### Setting the mean nearest-neighbour distance of LiAg3 (Cu3Au type) by way of the share of Ag replaced by In

The target for LiAg3 (Cu3Au type) is a mean nearest-neighbour distance of 3.0255 Å, within 0.0200 Å. The setting to find is the share of Ag replaced by In, and r2SCAN calculations in VASP 6.6.1 are used for it. The available settings are 0, 66.7, 83.3 and 100 %, and no others.

Run one is at 0 % and yields 2.8586 Å.

We started at the end of the range, and the result came out too low. That leaves settings on one side only. Next is 66.7 %, which gives 3.0324 Å.

That is within the tolerance, so the search stops here.